The aim is to find the biaxial strain in the (0001) plane at which the mean nearest-neighbour distance of Zr3Hf2N5 (R-3m) reaches 2.248 Å, within 0.003 Å. Calculations with PBE in VASP 6.6.1 are used. Results can be obtained for -3, -1.5, 0, +1.5 and +3 %, but not for intermediate or other settings.

The first run, at 0 %, gives 2.272 Å. As the value is too high and stretching a crystal usually moves its atoms apart, the next run uses -1.5 %. The result is 2.259 Å.

By linear estimate from the last two runs, the target lies at about -2.8 %. The run at -3 %, the nearest setting available, gives 2.247 Å. With the target of 2.248 Å met within tolerance, no further run is needed. The search took three runs.

The table lists every run above in the order carried out.

| strain (%) | mean nearest-neighbour distance (Å) |
|---|---|
| 0 | 2.272 |
| -1.5 | 2.259 |
| -3 | 2.247 |